# A search of films that contain lead for a given surface energy

Exercise: which of 8 films that contain lead has a surface energy of 0.156 J/m², within 0.010 J/m²? The surface energy is calculated one candidate at a time with MACE-MPA-0 in MACE. Earlier calculations give the following values of mean nearest-neighbour distance for the candidates.

| candidate | crystal structure | film | mean nearest-neighbour distance (Å) |
|---|---|---|---|
| GeSn2Pb3(010) | Imm2 | 20.9 Å | 2.816 |
| MoPb2(0001) | P6_222 | 10.1 Å | 2.900 |
| Pb3Se2S(11-20) | P-3m1 | 8.5 Å | 2.822 |
| PbTe(001) | rock salt | 16.4 Å | 3.168 |
| Pb3Te2S(100) | I4/mmm | 11.1 Å | 3.027 |
| Zr2SiPb(100) | Pmn2_1 | 8.0 Å | 2.741 |
| PdPb2(100) | I4/mcm | 10.5 Å | 2.875 |
| Pb5SeS4(100) | C2/m | 6.2 Å | 2.767 |

For films that contain lead, earlier results indicate that the surface energy is mostly lower where the mean nearest-neighbour distance is larger. The choice of candidates follows this trend. A first calculation, for Pb3Se2S(11-20), yields a surface energy of 0.213 J/m². This result is too high. A crystal with a larger mean nearest-neighbour distance is tried next. That is PdPb2(100), with a mean nearest-neighbour distance of 2.875 Å. It gives 0.484 J/m². The result for PdPb2(100) moved away from the target, against the rule of thumb. The mean nearest-neighbour distance is therefore not the only factor. The search continues. Since the result is above the target, the next candidate was Pb3Te2S(100), with a larger mean nearest-neighbour distance of 3.027 Å. This gave 0.242 J/m². The value exceeds the target, so the choice moves to a larger mean nearest-neighbour distance. PbTe(001) (3.168 Å) gives 0.160 J/m². The condition is satisfied, and the search is complete after four runs.